The task is to find the biaxial strain in the (0001) plane at which SiGeSn2 (P3m1) has a density of 4.644 g/cm³, allowing a deviation of 0.009 g/cm³. To do so, we perform calculations with LAK in VASP. The available settings are limited to -0.75, 0, +0.75 and +1.5 %, and the answer must be sought among these.

The first run, at 0 %, gives 4.769 g/cm³. Our result is too high, and we use what is known to decide the next step. As stretching a crystal usually lowers its density, the appropriate setting is +1.5 %. With it we obtain 4.646 g/cm³. This is within the tolerance of the target, so the search ends here after two runs.